We seek the biaxial strain in the (001) plane for which the calculated volume per atom of Sr3Ca3Au2Hg2 (Amm2) equals 30.31 Å³ within 0.04 Å³. All runs use PET-OMAD-S in UPET. Calculations are available only at the following settings: -1, 0, +1 and +2 %.

Starting at -1 %, the calculation gives 30.10 Å³. The value so far is too low. Since stretching a crystal usually gives it more volume, the next setting is +1 %, which gives 30.62 Å³. From a linear estimate based on the last two runs, the target should be reached at roughly -0.2 %. The nearest available setting is 0 %, so the next run is made there. It gives 30.33 Å³. Since this value is within the tolerance, no further run is needed. In total, the search took three runs.

All runs described above are collected in the following table in the order of execution.

```
strain (%)  volume per atom (Å³)
-1                         30.10
1                          30.62
0                          30.33
```